### Adjusting the pressure to reach a required lattice parameter b of Si2GeSnC2 (Imm2)

A lattice parameter b of 3.425 Å, within 0.004 Å, is targeted for Si2GeSnC2 (Imm2) by varying the pressure. All runs were made in UPET with PET-OMAD-S. The available settings are limited to 0, 3, 6 and 9 GPa.

Starting at 3 GPa, the result is 3.477 Å. The value so far is too high. Since pressure usually shortens the lattice parameters, the next run uses 9 GPa, which gives 3.426 Å. That lies within the tolerance, and no further runs were needed.